### How the strain along [001] under uniaxial stress controls the volume per atom of Nb3CN2 (C2/m)

The task is to find the strain along [001] under uniaxial stress that brings the volume per atom of Nb3CN2 (C2/m) to 11.09 Å³, within 0.01 Å³. Each run is a calculation with r2SCAN in the unnamed plane-wave code. Calculations are available only at the following settings: 0, +1.2, +2.4 and +3.6 %.

The first setting is 0 %. It gives 10.94 Å³. So far the result is too low. It is known that stretching a crystal usually gives it more volume. The search therefore moves to +2.4 %. The value there is 11.04 Å³. Drawing a straight line through the last two points, we expect the target near +3.6 %. The run at +3.6 %, the nearest setting, gives 11.09 Å³. The result is close enough to 11.09 Å³. The search is complete after three runs.